### Screening crystals of space group Cm that contain selenium for a target minimum direct gap

For 12 crystals of space group Cm that contain selenium I look for a minimum direct gap of 0.55 eV, allowing 0.03 eV. The minimum direct gap is calculated in GPAW with PBE+D3(BJ), one candidate after another.

For each candidate, the table gives its volume per atom from earlier calculations.

| candidate | volume per atom (Å³) |
|---|---|
| WMo3Se7S | 19.39 |
| BiSbTe2Se | 30.55 |
| In6Te4Se3S2 | 29.03 |
| Sc2Sb2Te5Se | 27.68 |
| ScSbTe2Se | 27.84 |
| MoTeSe | 21.86 |
| Zr2SeS3 | 22.20 |
| Ga5InSe6 | 25.33 |
| PtSn2Se4S2 | 22.78 |
| Mg2Cd2TeSe3 | 28.57 |
| Sn2Se3S | 24.73 |
| Ga4Te2SeS | 26.51 |

I choose candidates with the help of earlier results for crystals of space group Cm that contain selenium: in these, the volume per atom and the minimum direct gap mostly move in opposite directions, so a larger volume per atom points to a smaller minimum direct gap.

I start with BiSbTe2Se and obtain 0.19 eV. That is too low, so I turn to a crystal with a smaller volume per atom: Sc2Sb2Te5Se, whose volume per atom is 27.68 Å³. It gives 0.55 eV. This crystal meets the target of 0.55 eV, so the search ends here.